**Finding a crystal with a given minimum direct gap among sheets that contain selenium**

The aim is to find, among 12 sheets that contain selenium, one with a minimum direct gap of 0.528 eV, within a tolerance of 0.060 eV. The calculations use PBE+D3(BJ) in GPAW and are done one candidate at a time.

Earlier calculations provide the mean nearest-neighbour distance for all candidates. They are collected here.

| candidate | form | mean nearest-neighbour distance (Å) |
|---|---|---|
| SbAsTe2Se | 3 layers | 2.878 |
| GaTlTeSe | single layer | 2.670 |
| ZrPtSe2S2 | single layer | 2.482 |
| Sc2Sb2Te5Se | single layer | 2.877 |
| Ti2SeS3 | single layer | 2.426 |
| Ga2SeS | turned 180°, Se over S | 2.419 |
| Sb2Te2Se | turned 180°, Se over Te | 2.942 |
| SnSeS | turned 180°, Se over S | 2.636 |
| Ga5InTe5Se | single layer | 2.579 |
| In2SeS | turned 180°, S over In | 2.593 |
| Ga8Se7S | single layer | 2.446 |
| BiSb5Te6Se3 | single layer | 2.976 |

Among sheets that contain selenium, a larger mean nearest-neighbour distance has mostly gone with a smaller minimum direct gap in earlier results. We use this to pick the next candidate. Starting with ZrPtSe2S2, we obtain 0.867 eV. The value is too high, which points to a larger mean nearest-neighbour distance. The next choice, In2SeS at 2.593 Å, yields 1.287 eV. The rule of thumb fails for In2SeS, whose result lies further from the target. So the mean nearest-neighbour distance is not the only thing that counts. We continue the search. Since the result exceeds the target, the next choice is SbAsTe2Se, whose mean nearest-neighbour distance of 2.878 Å is larger. It yields 0.499 eV. This crystal meets the target of 0.528 eV, and the search stops after three runs.